Here I determine, with PBE calculations in Quantum ESPRESSO 7.5, the strain along [100] under uniaxial stress at which ScAlIn2N4 (Cm) has a volume per atom of 14.17 Å³ within 0.01 Å³. The available settings are -2, -1, 0, +1 and +2 %, and I have no runs between them.

My first run is at 0 % and yields 14.23 Å³.

Because stretching a crystal usually gives it more volume and the current value is too high, the next setting to try is −2 %. It gives 14.11 Å³.

The last two runs, joined by a straight line, point to about −1.0 %. I take −1 % as the nearest setting and obtain 14.17 Å³.

It meets the target of 14.17 Å³ within the tolerance, so I made no further runs.